The question here is which of 13 crystals of space group Imm2 has a density of 11.57 g/cm³, within 0.30 g/cm³, with the density calculated for one candidate at a time at the SevenNet-0 level in SevenNet. The following table records the mean atomic mass, already known for every candidate.

```
candidate	mean atomic mass (u)
ZrHfRe2W2	168.30
NbW3Si7Ge	76.14
ZrTi2TaVN5	48.89
Ba2Si3Ge	71.92
In3SbAsP	95.35
Mg2Zn3O5	32.47
HfSiGeSnO8	43.83
AlIn2Sb2As	95.84
Ti2NbSnO8	36.28
CaZn2Si2	45.40
ZrHfNb2W2	137.20
WMoC2	75.95
NbVP2	51.45
```

Earlier results for crystals of space group Imm2 point to a common trend: where the mean atomic mass is higher, the density is mostly higher as well. This relation guided the choice of candidates. The first calculation, for Mg2Zn3O5, returns 4.36 g/cm³. As the result falls short of the target, the search turns to a crystal with a higher mean atomic mass, namely AlIn2Sb2As (95.84 u), and obtains 5.01 g/cm³. Too low a result leads next to ZrHfRe2W2, whose mean atomic mass of 168.30 u is higher, and the calculation gives 15.45 g/cm³. A straight line through the last two results puts the target at a mean atomic mass of about 141.37 u. Of the remaining candidates, ZrHfNb2W2 comes nearest with 137.20 u, and it gives 11.67 g/cm³. This crystal is therefore the one that was sought, and the search ended there.